The aim is to identify one of 11 crystals of space group P2/m that contain tin with a bulk modulus of 75.65 GPa, accurate to 2.00 GPa, and PET-OMAD-S calculations in UPET are carried out candidate by candidate. Earlier calculations provide the volume per atom for every candidate, as summarised below.

\begin{tabular}{lr}
\hline
candidate & volume per atom (Å³) \\
\hline
PtSnTe4 & 27.312 \\
Ag3AuSn4 & 22.492 \\
Sn3TeSe2 & 27.947 \\
Au3PtSn4 & 21.725 \\
Si5Sn & 22.009 \\
GeSn3 & 31.660 \\
Sn6Te5Se & 30.177 \\
Cu3PtSn4 & 18.775 \\
Ag3RhSn4 & 21.398 \\
Ag3PtSn4 & 21.824 \\
Sn2Pb2P2BrCl & 26.782 \\
\hline
\end{tabular}

Earlier results for crystals of space group P2/m that contain tin show that those with a larger volume per atom mostly have a lower bulk modulus, and this trend guided the choice of candidates. The search starts with Ag3AuSn4, for which the calculation gives 70.40 GPa. Too low a result leads next to Ag3RhSn4, whose volume per atom of 21.398 Å³ is smaller, and the calculation gives 79.45 GPa. A straight line through the last two results puts the target at a volume per atom of about 21.857 Å³. Of the remaining candidates, Ag3PtSn4 comes nearest with 21.824 Å³, and it gives 78.54 GPa. As the result exceeds the target, the search turns to a crystal with a larger volume per atom, namely Si5Sn (22.009 Å³), and obtains 75.94 GPa. This crystal is therefore the one that was sought, and the search ended there.